### Searching crystals that contain tantalum for a given maximum zone-centre phonon frequency without LO shift

The task in this entry is to find, among 9 crystals that contain tantalum, one whose maximum zone-centre phonon frequency without LO shift is 599.84 cm⁻¹ within 20.00 cm⁻¹. Each candidate is calculated separately with PET-OMAD-S in UPET.

Earlier calculations give the following values of mean nearest-neighbour distance for the candidates.

| candidate | structure | mean nearest-neighbour distance (Å) |
|---|---|---|
| Li2TaAsO6 | R-3 | 1.89 |
| TaP | WC type | 2.52 |
| TaZnSb2 | R3m | 2.63 |
| Zr2TaGe2C | P3m1 | 2.35 |
| HfTi2TaSi4 | Pm | 2.50 |
| TaRuN | P4/nmm | 2.13 |
| TaGaCu2 | Heusler | 2.61 |
| TaWMo2 | Heusler | 2.74 |
| TaW | Cmmm | 2.78 |

I choose candidates with the help of earlier results for crystals that contain tantalum: in these, the mean nearest-neighbour distance and the maximum zone-centre phonon frequency without LO shift mostly move in opposite directions, so a larger mean nearest-neighbour distance points to a lower maximum zone-centre phonon frequency without LO shift.

A first calculation, for TaZnSb2, gives a maximum zone-centre phonon frequency without LO shift of 207.49 cm⁻¹. To bring the value up I take TaRuN, whose mean nearest-neighbour distance of 2.13 Å is smaller. It yields 588.08 cm⁻¹. This is the crystal I was looking for.